At which strain along [0001] under uniaxial stress does the volume per atom of In2BAs3 (P3m1) come to 23.193 Å³, within 0.010 Å³? We answer this with PBEsol calculations in GPAW 26.7.0. The settings we can compute are limited to -1, -0.5, 0, +0.5 and +1 %.

To begin with, we calculate at 0 % and get 23.119 Å³.

The value so far is too low. Since stretching a crystal usually gives it more volume, the next setting to try is +1 %, which gave 23.214 Å³.

Since the target falls between the runs at 0 % and +1 %, the next run is at +0.5 %, in between. That gives 23.166 Å³.

The search ends without a match. Results for +0.5 % and +1 %, two neighbouring settings, fall on either side of 23.193 Å³, and neither is close enough. The nearest is +1 %, which gave 23.214 Å³. Interpolating linearly between them gives about +0.78 % for the target.